### Screening crystals that contain yttrium for a target band gap

Which of 14 crystals that contain yttrium has a band gap of 4.4 eV, within 0.2 eV? Calculations in SIESTA with AM05 answer this, one candidate after another. For each candidate, earlier calculations provide the volume per atom. The table collects these values.

| candidate | structure | volume per atom (Å³) |
|---|---|---|
| YHSe | P-6m2 | 16.2 |
| LaY2ScO6 | R3 | 14.0 |
| YSc3GaInN6 | Cm | 11.8 |
| YTaO4 | P-4m2 | 11.3 |
| YCuO2 | P6_3/mmc | 15.2 |
| YTaO4 | Cmmm | 13.2 |
| YScAl2O6 | R3 | 10.6 |
| YN | P6_3/mmc | 16.9 |
| LaYN2 | P4/mmm | 16.5 |
| YAs | rock salt | 23.9 |
| YSn3 | Cu3Au type | 25.2 |
| Y2Sc3InN6 | Cm | 12.6 |
| YAgTeS | Pmm2 | 24.9 |
| YTlAu2 | Heusler | 21.0 |

Earlier results for crystals that contain yttrium show a pattern. Those with a larger volume per atom mostly have a smaller band gap. This guides our choice among them. We start with YSc3GaInN6. The calculation gives 1.1 eV. The value lies below the target. So the next candidate should have a smaller volume per atom. We take YScAl2O6, whose volume per atom is 10.6 Å³. The result is 4.4 eV. The result lies within the tolerance. So this is the crystal sought.